## Finding the strain along [100] under uniaxial stress that gives TlPd5As (P4/mmm) a chosen volume per atom

The question is this. At which strain along [100] under uniaxial stress does the volume per atom of TlPd5As (P4/mmm) reach 17.006 Å³, within 0.007 Å³? We answer it with calculations using PET-OMat-S in UPET. Only a fixed set of settings can be run: -2, -1, 0, +1 and +2 %.

The first run, at −1 %, gives 16.930 Å³. Here the result is too low. Since stretching a crystal usually gives it more volume, we can tell where to look rather than guess. The next run uses +1 %, and it yields 17.006 Å³. We are now within the tolerance, and the search is complete.